The aim is a crystal with a Debye temperature of 151.2 K, within 20.0 K, chosen from 10 crystals of space group P-3m1. Candidates are calculated one by one with SevenNet-l3i5 in SevenNet 0.13.0. What I have to start with is the mean atomic mass of each candidate, listed below.

| candidate | mean atomic mass (u) |
|---|---|
| ZnCoTe2 | 94.88 |
| TiNb2N3 | 45.95 |
| Zn2SnTeSe2 | 89.17 |
| SrCa2P2 | 45.94 |
| Cr3NiPb4 | 130.44 |
| HfTi2CN2 | 52.37 |
| CrCoTe2 | 91.53 |
| Ag3Bi2SbSe6 | 111.43 |
| MgMn2Te3 | 86.16 |
| YSc2N3 | 36.81 |

Within crystals of space group P-3m1, earlier results point to a trend: the mean atomic mass and the Debye temperature mostly move in opposite directions. I choose the next candidate with this in mind.

The first candidate is CrCoTe2. It gives 248.6 K. Since the value lies above the target, I choose a crystal with a higher mean atomic mass. This is Ag3Bi2SbSe6 (111.43 u), which gives 164.9 K. That meets the target 151.2 K within the tolerance, so the search ends with this crystal.